The biaxial strain in the (001) plane at which K2Na2I2O (I4/mmm) has a density of 3.031 g/cm³ (tolerance 0.010 g/cm³) is determined from a series of PBEsol calculations with Quantum ESPRESSO 7.5. Calculations are available only at 0, +1.2, +2.4 and +3.6 %.

An initial calculation at 0 % gives 3.105 g/cm³.
It is known that stretching a crystal usually lowers its density. As the value so far is too high, the search continued with +1.2 %. The result was 3.051 g/cm³.
A further step in the same direction, to +3.6 %, gives 2.947 g/cm³.
The target lies between the results at +1.2 % and +3.6 %, so the next run is at +2.4 %, between the two. It gives 2.999 g/cm³.
The target 3.031 g/cm³ lies between the results for +1.2 % and +2.4 %, which are adjacent settings. Neither is within the tolerance. Of the two, +1.2 % is closer (3.051 g/cm³). A straight line between them gives about +1.7 % for the target.